**Change in volume per atom across point defects in crystals that contain oxygen: locating a wanted value**

This search goes through 13 point defects in crystals that contain oxygen to find one whose change in volume per atom is 13.4 %, within 0.3 %. Candidates are run one at a time with SevenNet-0+D3(BJ) in SevenNet 0.13.0.

For each candidate, the distance to the site's neighbours is already available from earlier calculations. The values are as follows.

```
candidate   crystal structure                      defect  mean distance to neighbours (Å)
Hf2SiGeO8                 I-4  Ta-doped, cell of 24 atoms                            2.166
BaTiO3                    R3m  Nb-doped, cell of 35 atoms                            1.981
KBe2BO3F2                 R32   H-doped, cell of 36 atoms                            1.419
LuVO4                  I4_1/a                    12.5% Se                            2.417
MgZnO2                  P-6m2   F-doped, cell of 32 atoms                            2.178
Cu2GeO4              I4_1/amd   F-doped, cell of 28 atoms                            2.136
MgZn2Cd2O5                R3m  Cu-doped, cell of 30 atoms                            1.991
TiGe3O8                  C2/m                    16.7% Bi                            2.144
TiSi2O6                    C2   F-doped, cell of 36 atoms                            1.886
ZrO2                 P4_2/mnm                       25% F                            2.311
Si2GeO6                    C2                    12.5% Al                            1.751
AlBiO3                    R3c  Cd-doped, cell of 40 atoms                            2.226
Zr3HfO8                 P-4m2                    16.7% La                            2.357
```

In earlier results for point defects in crystals that contain oxygen, the change in volume per atom has mostly been larger where the distance to the site's neighbours is larger, so the distance to the site's neighbours serves as a guide for picking candidates.

First up is Nb-doped BaTiO3, with a result of 0.8 %.

The result is below the target. We move to a crystal with a larger distance to the site's neighbours, LuVO4 with 12.5% Se at 2.417 Å, and obtain 13.5 %.

We have found a match in LuVO4 with 12.5% Se, at 13.5 %, after two runs.